There are 9 point defects in crystals that contain selenium to choose from. We want one with a maximum gap near the Fermi level of 0.866 eV, give or take 0.040 eV. We calculate one candidate at a time with PBE+D3(BJ) in Quantum ESPRESSO. Below is the change in volume per atom of each candidate. These numbers are from earlier calculations.

```
candidate    crystal structure                                            defect  change in volume (%)
SbSeI                     Pnma                        Br-doped, cell of 24 atoms                   1.0
GaIn3Se3S                 P3m1                        Zn-doped, cell of 32 atoms                  −1.1
In2SeS                     R3m                                            25% Cl                   0.2
Sb2SeSI2                P2_1/m                                            25% Pb                   2.3
GaInTeSe                   R3m  25% Hg, −2.4% biaxial strain in the (0001) plane                  −2.8
Ga4SeS3                   P3m1                                            25% Zn                  −0.1
InSb3Te3Se3                R3m                                          16.7% Sn                  −0.8
Bi2Se3                    R-3m                                          16.7% As                  −2.4
In4Se3S                   P3m1                        Zn-doped, cell of 32 atoms                  −2.1
```

For point defects in crystals that contain selenium, earlier results show that the change in volume per atom and the maximum gap near the Fermi level mostly rise together. So a larger change in volume per atom points to a larger maximum gap near the Fermi level. I chose candidates with this in mind. For Sb2SeSI2 with 25% Pb, the first candidate, we get 1.139 eV. That value is too high. We move to a smaller change in volume per atom and take Br-doped SbSeI, whose change in volume per atom is 1.0 %. The result is 1.172 eV. The result for Br-doped SbSeI moved away from the target. This goes against the rule of thumb. So change in volume per atom is not all that counts. We continue the search. Since the result is too high, we look for a smaller change in volume per atom. Ga4SeS3 with 25% Zn has −0.1 %. Its result is 0.859 eV. This result is within the tolerance, so the search is over. This is the crystal we wanted.